Target: a volume per atom of 15.58 Å³ for Zr (hcp), within 0.40 Å³. The pressure is varied, and each run is calculated with PBEsol in the unnamed code. The available settings are limited to -2, -1, 0, 1.8, 4.2, 18, 30, 45 and 60 GPa.

The run at 1.8 GPa comes first and gives 22.08 Å³.

Because pressure lowers the volume per atom, a value that is too high points to the next setting, 18 GPa. It gives 19.38 Å³.

A straight line through the two latest results meets the target near 40.8 GPa, so 45 GPa is run next. It gives 16.66 Å³.

Fitting a straight line to the last two runs puts the target near 55.7 GPa. At 60 GPa, the nearest available setting, the result is 15.67 Å³.

The result meets the target of 15.58 Å³ within tolerance, so the search stops here, after four runs.

Summary of all runs in order of execution:

```
pressure (GPa)  volume per atom (Å³)
1.8                            22.08
18                             19.38
45                             16.66
60                             15.67
```